At which pressure does the maximum zone-centre phonon frequency without LO shift of LiZnP (half-Heusler) reach 404.00 cm⁻¹, to within 4.00 cm⁻¹? Calculations with PBEsol in Quantum ESPRESSO 7.5 can answer that. Runs are possible at 0, 3, 6 and 12 GPa, and at no other settings.

A first calculation is made at 12 GPa. It returns 457.84 cm⁻¹. With the first run at a limit of the range and its value too high, the remaining candidates all lie on one side. Trying 6 GPa next gives 422.59 cm⁻¹. A straight line through the last two runs reaches the target at about 2.8 GPa. The nearest available setting is 3 GPa, which gives 402.49 cm⁻¹. Close enough: the search is complete.